**Finding the biaxial strain in the (001) plane at which PbTiO3 (Amm2) reaches a target maximum zone-centre phonon frequency without LO shift**

The aim of this numerical experiment is to find the biaxial strain in the (001) plane at which the maximum zone-centre phonon frequency without LO shift of PbTiO3 (Amm2) reaches 596.4 cm⁻¹, within 1.0 cm⁻¹, using SevenNet-l3i5 calculations in SevenNet 0.13.0. Within the present set of calculations, the setting can take only the values -0.75, 0, +0.75 and +1.5 %, and values in between are not accessible.

The search opens with a run at 0 %, which gives 587.8 cm⁻¹. The result lies below the target. One run alone does not reveal the direction in which to move, so we try +0.75 % next and obtain 580.0 cm⁻¹. The linear estimate from the last two runs places the target at roughly -0.83 %, so the next run is made at -0.75 %, the nearest setting available. It gives 596.2 cm⁻¹. With this value inside the tolerance, the search is complete after three runs.